For SbSeS (C2/m), we look for the pressure that brings the density to 5.68 g/cm³, within 0.01 g/cm³. Each run uses revPBE+D3(BJ) in CP2K. The settings we can actually compute are 0, 0.5, 1 and 1.5 GPa, and that is the full list.

The first run, at 1 GPa, gives 5.62 g/cm³.

Right now we are too low. Here the physics helps: pressure raises the density. That points us to 1.5 GPa, which gives 5.68 g/cm³. That is within the tolerance, so we stop here after two runs.